### Screening crystals that contain aluminium for a given longitudinal speed of sound

Question: which of 10 crystals that contain aluminium has a longitudinal speed of sound of 7.19 km/s, within 0.20 km/s? The longitudinal speed of sound is calculated with PW91 in SIESTA 5.4.2, one candidate at a time.

The mean nearest-neighbour distance of each candidate is known from earlier calculations. The table lists them.

```
candidate   structure  mean nearest-neighbour distance (Å)
AlGaAg2Te4        I-4                                 2.71
Sc2AlN3         P-3m1                                 2.18
AlIr        CsCl type                                 2.62
GaAlSb2          P3m1                                 2.70
YAlIn2N4         Cmmm                                 2.23
Al2CuAg          Imm2                                 2.67
AlIn2SbAs2      I-4m2                                 2.64
LuZnAlPd        F-43m                                 2.83
Al3As2N         I-4m2                                 2.25
ScAlO3            R3c                                 1.93
```

For crystals that contain aluminium, earlier results indicate that the longitudinal speed of sound is mostly lower where the mean nearest-neighbour distance is larger. The search uses this to decide which candidate to try. Run 1 is LuZnAlPd. Its longitudinal speed of sound comes out as 4.03 km/s. This is too low. The next candidate is Al3As2N, whose mean nearest-neighbour distance is smaller, at 2.25 Å. It gives 6.41 km/s. Too low. Next is a crystal with a smaller mean nearest-neighbour distance, Sc2AlN3 at 2.18 Å. Result: 9.77 km/s. By a straight line through the two latest results, the target lies near a mean nearest-neighbour distance of 2.23 Å. YAlIn2N4 is closest among the rest, at 2.23 Å, and gives 6.53 km/s. No match found. Going by the results so far and the search rule, the wanted crystal should have a mean nearest-neighbour distance from 2.18 Å to 2.23 Å. No untried candidate has a mean nearest-neighbour distance in this range. The closest result was 6.53 km/s, for YAlIn2N4.